The aim is to find, among 13 crystals that contain beryllium, one whose Debye temperature equals 351.22 K within 9.00 K. Candidates are calculated one at a time with PET-OMAD-S, using UPET. The table below gives the known mean atomic mass for every candidate.

```
candidate           mean atomic mass (u)
Be2TeSe (P-4m2)                    56.15
HfBe5 (P6/mmm)                     37.26
Zn3Be2Hg3S8 (P3m1)                 67.03
Zn2BeCu3 (P-3m1)                   55.07
BeF2 (P3_121)                      15.67
Zn4BeTe5 (I-4m2)                   90.85
HfBe (CsCl type)                   93.75
BeCl2 (P3_121)                     26.64
BeCd4Te3Se2 (Imm2)                 99.94
BeSnSb2 (I-42d)                    92.81
Zn3BeS4 (P3m1)                     41.67
BeHgS2 (R3m)                       68.43
NaBe2Ge2 (P4/nmm)                  37.25
```

For crystals that contain beryllium, earlier results indicate that the Debye temperature is mostly lower where the mean atomic mass is higher. This trend guides the search.

We start with Zn3BeS4, which gives 393.58 K. To lower the result, we select Be2TeSe, with a higher mean atomic mass of 56.15 u. Its value is 365.32 K. A straight line through the two most recent results meets the target at a mean atomic mass near 63.37 u. The nearest remaining candidate, Zn3Be2Hg3S8 with 67.03 u, gives 269.70 K. The search ended without a match. The results so far and the rule that guided the search place the wanted crystal at a mean atomic mass between 56.15 u and 67.03 u, but none of the untried candidates falls in that range. The closest value came from Be2TeSe, at 365.32 K.